Searching crystals that contain neodymium for a given density

Using VASP 6.6.1 with PBE, the density is calculated for one of 13 crystals that contain neodymium after another, until one comes within 0.20 g/cm³ of 9.58 g/cm³.

Below is the mean atomic mass of each candidate, known beforehand.

```
candidate         mean atomic mass (u)
KNd2Sb3 (Immm)                   115.5
LiNd (Fd-3m)                      75.6
NdHf (P4/nmm)                    161.4
Nd2Y2Cl (Cmmm)                   100.3
Nd3Si2I (Immm)                   102.6
NdS5 (F-43m)                      50.8
CaNdAu3 (P4mm)                   155.0
NdBi2S3 (P-3m1)                  109.7
Cs2NdSe (P4/mmm)                 122.3
Nd2ScCl2 (P-3m1)                  80.9
KNd2Sb3 (Pmm2)                   115.5
Nd2Y2Cl (P6/mmm)                 100.3
NdHf (CsCl type)                 161.4
```

As a guide, earlier results show that crystals that contain neodymium with a higher mean atomic mass mostly have a higher density.

The first crystal calculated is CaNdAu3. Its density is 8.97 g/cm³. That is too low, so the next candidate has a higher mean atomic mass: NdHf (P4/nmm), with 161.4 u. It gives 9.51 g/cm³. That is close enough to 9.58 g/cm³, which makes this the crystal the search was after.